The search covers 14 crystals that contain oxygen, looking for a density of 6.96 g/cm³ within 0.10 g/cm³. I calculated the density for one candidate at a time, with PBE in SIESTA. Before starting, we already had the mean atomic mass for all candidates, given in the following table.

```
candidate   structure  mean atomic mass (u)
La2LuAl3O9       Cmmm                 45.18
Ba2ScTaO6      P4/mmm                 59.66
RbLiTa2O6       Fm-3m                 55.03
MgTiCdSnO6         R3                 39.93
BaSr2Ta3O9       Cmmm                 66.63
NaNO2            Imm2                 17.25
La2MgO4        I4/mmm                 52.30
ZrV3O8           C2/m                 31.00
Ca2TiMoO6        I4/m                 32.00
Mn3CrO8          C2/m                 28.73
V2AlO4         spinel                 27.55
Li2ZrO3          C2/c                 25.52
Ba2TaBiO6         R-3                 76.06
TlCuO            Cmme                 94.64
```

Earlier results for crystals that contain oxygen show that those with a higher mean atomic mass mostly have a higher density. That gives a sensible way to choose which candidate to try. The search begins with ZrV3O8. Its density is 4.79 g/cm³. That is too low, so the next candidate should have a higher mean atomic mass: Ba2ScTaO6, with a mean atomic mass of 59.66 u. It gives 6.91 g/cm³. This crystal is the answer, since its result is within the tolerance of the target.